Finding a target net spin moment per atom among films that contain antimony

Goal: among 13 films that contain antimony, one with a net spin moment per atom of 0.48 μB, within 0.05 μB. I run PBE in the unnamed code on the candidates one after the other.

I collected the mean nearest-neighbour distance of the candidates from earlier calculations:

```
candidate        crystal structure                     film  mean nearest-neighbour distance (Å)
Fe3Co2Sb10(001)                  –   8 Å, Co at the surface                                2.497
TiMnSbAs(11-20)               P3m1                    3.7 Å                                2.541
MnCrAlSb(001)                 P2_1                    5.0 Å                                2.635
CrSb2(101)                  I4/mcm                    4.3 Å                                2.916
Mn4Al2SbAs(100)                  –  10 Å, As at the surface                                2.540
Mn4Al2PbSb(100)                  –  10 Å, Pb at the surface                                2.583
FeSb2(001)                    Pnnm                    6.6 Å                                2.507
Mn2AlSb(100)                  P2_1                    4.9 Å                                2.605
Cr2Fe3Sb10(001)                  –   8 Å, Cr at the surface                                2.571
GdYSb2(11-20)                 R-3m                    4.4 Å                                2.984
Mn4Al2BiSb(100)                  –  10 Å, Bi at the surface                                2.594
Fe3Ni2Sb10(001)                  –   8 Å, Ni at the surface                                2.492
CaEuSb4(010)                     –   9 Å, Eu at the surface                                3.022
```

I go by a trend among films that contain antimony: a larger mean nearest-neighbour distance usually comes with a larger net spin moment per atom.

1. Starting with TiMnSbAs(11-20), I get a net spin moment per atom of 1.10 μB.
2. The result is above the target, so I picked Fe3Ni2Sb10(001), with a smaller mean nearest-neighbour distance of 2.492 Å. Result: 0.25 μB.
3. A straight line through the last two results puts the target at a mean nearest-neighbour distance of about 2.505 Å. Among those left, FeSb2(001) comes nearest (2.507 Å), and it gives 0.47 μB.

This is within tolerance, so the search ends here after three runs.